Among 12 crystals of three elements, a crystal with a Fermi velocity of 6.428 ×10⁵ m/s is sought, with a tolerance of 0.100 ×10⁵ m/s. Each candidate is calculated in turn, using LDA in VASP 6.6.1. The crystal structures had been relaxed with PBE+D3(BJ) before these calculations.

The candidates and their known mean atomic masses are listed below.

| candidate | structure | mean atomic mass (u) |
|---|---|---|
| NiTeSe | P3m1 | 88.42 |
| HfTeS | P3m1 | 112.72 |
| PtTeSe | P3m1 | 133.88 |
| InPN2 | P3m1 | 43.45 |
| In2BiSb | P4mm | 140.09 |
| VTeSe | P3m1 | 85.84 |
| PtTeS | P3m1 | 118.25 |
| Fe2AsCl | P4mm | 55.52 |
| TaSeS | R3m | 97.33 |
| VPBr | P3m1 | 53.94 |
| PtSeS | P3m1 | 102.04 |
| HfTeSe | P3m1 | 128.35 |

The choice of candidates rests on earlier results for crystals of three elements. In these, the Fermi velocity is mostly higher where the mean atomic mass is higher.

VPBr is calculated first. The result is 1.611 ×10⁵ m/s. Being below the target, this calls for a candidate with a higher mean atomic mass. In2BiSb, at 140.09 u, gives 6.495 ×10⁵ m/s. The target was 6.428 ×10⁵ m/s, and this result lies within the tolerance. This crystal is therefore the one that was sought.